# Screening of tungsten-doped crystals that contain nitrogen for a target change in volume per atom

The task is to find which of 12 tungsten-doped crystals that contain nitrogen has a change in volume per atom of −1.2 %, within 0.1 %. The change in volume per atom is calculated for one candidate at a time with PBEsol in the unnamed code.

Values of distance to the site's neighbours for each candidate, from earlier calculations, are listed below.

```
candidate    crystal structure                                                               defect  mean distance to neighbours (Å)
TaN                    WC type  W-doped, −2.4% biaxial strain in the (0001) plane, cell of 36 atoms                             2.17
HfTiN2                   P-6m2                                            W-doped, cell of 36 atoms                             2.13
Zr3Hf2NbN6                P3m1                                            W-doped, cell of 48 atoms                             2.18
ZrN                  rock salt                                            W-doped, cell of 32 atoms                             2.25
Nb2N                     P-31m                                            W-doped, cell of 27 atoms                             2.11
Zr4Ta3VC4N4               P3m1                                            W-doped, cell of 32 atoms                             2.18
NbMoN2                   P-6m2                                            W-doped, cell of 32 atoms                             2.17
Hf2Ta3NbN6               P-6m2                                            W-doped, cell of 48 atoms                             2.15
Hf2Ti3C2N3                 R3m                                            W-doped, cell of 40 atoms                             2.20
Zr3NbC2N2                 R-3m                                            W-doped, cell of 32 atoms                             2.22
Ti3MoCN3                  Amm2                                            W-doped, cell of 32 atoms                             2.13
NbN                    WC type                                            W-doped, cell of 36 atoms                             2.18
```

The selection uses a trend from earlier results for tungsten-doped crystals that contain nitrogen: where the distance to the site's neighbours is larger, the change in volume per atom is mostly smaller.

The first candidate is W-doped Hf2Ti3C2N3. Its change in volume per atom comes out as −0.9 %.

Too high. Moving to a larger distance to the site's neighbours, the next run is W-doped Zr3NbC2N2 (distance to the site's neighbours 2.22 Å), with a result of −0.6 %.

W-doped Zr3NbC2N2 moved the result away from the target. The distance to the site's neighbours is evidently an incomplete guide, and the search continues. Since the value is above the target, W-doped ZrN is chosen next for its larger distance to the site's neighbours of 2.25 Å. It yields −1.2 %.

Result: W-doped ZrN, with −1.2 %. The target of −1.2 % is met after three runs.